Search among crystals that contain oxygen for a crystal with the wanted density

Candidates come from a set of 14 crystals that contain oxygen, and r2SCAN calculations in VASP give the density of each in turn until one reaches 4.55 g/cm³, within 0.20 g/cm³.

For all candidates, the mean atomic mass is available beforehand, as listed below.

```
candidate,mean atomic mass (u)
Ba2ScHfO6 (Fm-3m),59
SrMg3O4 (Pm-3m),28
NaTaO3 (R3c),50
TiAlBi2O6 (R3),59
NbAlO4 (C2/m),31
LaLuTaNbO8 (P2),60
HfWO5 (Pmc2_1),63
Si2GeSnO8 (Pmmm),31
KLaGeO4 (P4/nmm),45
LaMgPO (R-3m),53
FeRuSb2O6 (R3),50
SrO2 (I4/mmm),40
MgCd5O6 (P31m),57
CaPt4O8 (R-3m),73
```

For crystals that contain oxygen, earlier results indicate that the mean atomic mass and the density mostly rise together. The search therefore picks candidates by their mean atomic mass.

The search begins with NbAlO4. Its density comes out at 4.33 g/cm³. This is too low, so the next candidate has a higher mean atomic mass: SrO2, at 40 u. It gives 4.72 g/cm³. This meets the target of 4.55 g/cm³, and the search stops after two runs.